## Finding a given band gap among crystals of space group R3

The target is a band gap of 2.76 eV, within 0.20 eV, among 14 crystals of space group R3. Each candidate's band gap is calculated in turn with r2SCAN in VASP 6.6.1. Structure relaxation was done earlier, with PBEsol. The table gives the known mean atomic mass of each candidate.

```
candidate     mean atomic mass (u)
Sc2SnPbO6                    51.18
AlGa5N6                      38.30
Ru2BiAsO6                    58.20
Y2ScInO6                     43.36
Ru3MoGe4                     86.21
ZnPbBi2O6                    78.65
ScAl2SbO6                    31.67
MnAlBi2O6                    59.59
Pd3RuSi3Ge                   72.15
Sc3InO6                      34.57
TaWMoP3                      92.28
Li4TaV2BiO12                 35.58
HfZn2GeO6                    47.79
ZnCdSn2O6                    51.12
```

For crystals of space group R3, earlier results show a smaller band gap mostly in those with a higher mean atomic mass. The search follows this.

The search begins with Ru3MoGe4, whose band gap is 0.00 eV.

Below the target. Sc2SnPbO6 has a lower mean atomic mass, 51.18 u, and gives 2.74 eV.

That meets the target of 2.76 eV, and the search stops after two runs.